This search finds the pressure that brings the volume per atom of Zr3HfS8 (I-42m) to 20.82 Å³, with a tolerance of 0.02 Å³. All runs were done with PBE in the unnamed plane-wave code. Only the settings 0, 0.5, 1 and 1.5 GPa can be used here, so any value in between has to be judged from these runs.

The first run, at 0 GPa, gives 20.94 Å³. The current value is too high, and pressure lowers the volume per atom. This points to 1 GPa as the next setting. The run gives 20.69 Å³. A linear estimate from the last two runs puts the target near 0.48 GPa. We run at 0.5 GPa, the closest available setting, and get 20.81 Å³. That result is close enough to the target, and the search ends.